Selecting one of the crystals that contain titanium by density of states near the Fermi level

Using VASP with PBEsol, the density of states near the Fermi level is calculated for candidates from 17 crystals that contain titanium, one at a time, until one reaches 0.795 states/eV per atom within 0.020 states/eV per atom.

The volume per atom of each candidate is known from earlier calculations and is listed below.

```
candidate   structure  volume per atom (Å³)
TiCoIrSi2        Cmme                  13.7
Ti3CN2         I4/mmm                   9.5
Ti2AlGa        P4/mmm                  15.4
ZrTi2WC4         R-3m                  10.7
TiAlPtW          P4mm                  15.0
TiFe3O6            R3                   9.7
Zr2HfTi2N5       Immm                  10.8
TiVCr2C2         P4mm                  10.2
Hf2Ti2NbN5         Cm                  10.4
ZrTi2PbO6       I-42m                  11.4
MgTiPt2        P4/mmm                  15.2
LaYTi2O6       P4/mmm                  11.6
TiMnRh2       Heusler                  13.9
La2Ti2SeO5     P4/mmm                  14.1
TiTa           P4/nmm                  17.1
HfTiGe2          Pmma                  16.9
HfTiGe2          Amm2                  16.9
```

The choice is guided by earlier results for crystals that contain titanium, in which a larger volume per atom usually accompanies a higher density of states near the Fermi level. TiFe3O6 is taken first, and its density of states near the Fermi level is 0.560 states/eV per atom. Since the result is below the target, ZrTi2PbO6 is chosen next for its larger volume per atom of 11.4 Å³. Its result is 0.575 states/eV per atom. This is too low, so a crystal with a larger volume per atom comes next: TiCoIrSi2, whose volume per atom is 13.7 Å³. It gives 0.574 states/eV per atom. The result for TiCoIrSi2 moved away from the target, against the rule of thumb, so the volume per atom is evidently not the only factor. The search continues. Since the result is below the target, Ti2AlGa is chosen next for its larger volume per atom of 15.4 Å³. Its result is 0.793 states/eV per atom. This meets the target of 0.795 states/eV per atom to within tolerance, and the search among the crystals ends.